For PbGeO3 (cubic perovskite), the strain along [001] under uniaxial stress is sought at which the density equals 9.725 g/cm³, within 0.007 g/cm³. Calculations with SCAN, carried out in VASP 6.6.1, provide the answer. Calculations can be performed only at the following settings: -2, -1, 0, +1 and +2 %.

The first run, at -1 %, gives 9.706 g/cm³.

At this stage the result is too low. It is known that stretching a crystal usually lowers its density, and the search therefore moves to -2 %, where the value is 9.742 g/cm³. Although the target of 9.725 g/cm³ is enclosed by the results for -2 % and -1 %, two neighbouring settings, both miss the tolerance. The best available setting is therefore -2 %, with 9.742 g/cm³. By linear interpolation, the target would be reached at about -1.5 %.